We want the pressure at which W2Mo2Se5S3 (P3m1) has a density of 8.587 g/cm³, give or take 0.040 g/cm³, and find it with GFN1-xTB in tblite 0.8.0. Only the settings 0, 2, 4, 6 and 8 GPa are available for runs.

We start at 0 GPa, which gives 7.888 g/cm³.

As pressure raises the density, and the result so far is too low, 4 GPa is tried next. It yields 8.396 g/cm³.

A linear estimate from the last two runs gives about 5.5 GPa. The nearest setting we can use is 6 GPa, and it yields 8.595 g/cm³.

The result lies within the tolerance, which ends the search after three runs.